Which of 9 crystals that contain hydrogen has an elastic constant C11 of 20 GPa, within 5 GPa? The elastic constant C11 is calculated for one candidate at a time with rVV10 in the unnamed code. From earlier calculations, the candidates have the following volumes per atom:

| candidate | structure | volume per atom (Å³) |
|---|---|---|
| CaAlSiH | P3m1 | 17.6 |
| FeH2O2 | P-3m1 | 8.4 |
| CuH12C4N20F2 | P4nc | 9.1 |
| SrAlSiH | P3m1 | 19.3 |
| CuH12C4N20Cl2 | P4nc | 10.1 |
| NiH2O2 | P-3m1 | 7.9 |
| BaAlSiH | P3m1 | 21.4 |
| MgH2O2 | P-3m1 | 8.2 |
| Au5HCl4 | I4/mmm | 24.3 |

In earlier results on crystals that contain hydrogen, the elastic constant C11 was mostly lower for those with a larger volume per atom. This trend guides the choice. For BaAlSiH, the first candidate, the calculated elastic constant C11 is 123 GPa. This is too high, so the next candidate has a larger volume per atom: Au5HCl4, at 24.3 Å³. It gives 21 GPa. This crystal is the match, and the search concludes.